A search among films that contain nickel for a prescribed electron affinity

From a pool of 10 films that contain nickel, one candidate at a time is calculated with PBEsol in VASP, with the goal of finding an electron affinity of 6.3 eV to within 0.1 eV.

The mean nearest-neighbour distance of each candidate, known from earlier calculations, is listed below.

| candidate | crystal structure | film | mean nearest-neighbour distance (Å) |
|---|---|---|---|
| NiTeSe(11-20) | P3m1 | 3.7 Å | 2.342 |
| BaTiNi2Sb2(11-20) | R3m | 4.3 Å | 2.437 |
| Rb2NiF6(110) | Fm-3m | 8.9 Å | 2.033 |
| NiS2(110) | Pa-3 | 3.9 Å | 2.103 |
| NiP2O6(11-20) | P-31m | 9.0 Å | 1.676 |
| Sc2Ni2SnTe(11-20) | R3m | 8.6 Å | 2.523 |
| TiNiO3(0001) | R-3 | 9.0 Å | 1.874 |
| Cs2NiF6(110) | Fm-3m | 9.4 Å | 2.071 |
| Y2Ni2BiSb(11-20) | R3m | 8.9 Å | 2.622 |
| NiWO4(001) | P2/c | 7.4 Å | 1.851 |

For films that contain nickel, earlier data suggest that the electron affinity is mostly smaller where the mean nearest-neighbour distance is larger, which is used to direct the search.

The first candidate, NiTeSe(11-20), gives an electron affinity of 4.3 eV. Since the result lies below the target, the next candidate should have a smaller mean nearest-neighbour distance. The choice is TiNiO3(0001) (1.874 Å), giving 6.5 eV. As this exceeds the target, a crystal with a larger mean nearest-neighbour distance is chosen next: Cs2NiF6(110), with 2.071 Å, which gives 6.0 eV. A linear estimate from the last two results suggests that the target corresponds to a mean nearest-neighbour distance near 1.953 Å. The nearest remaining candidate is Rb2NiF6(110), with 2.033 Å, which yields 6.3 eV. Agreement with 6.3 eV is achieved within the tolerance, identifying this crystal as the one sought.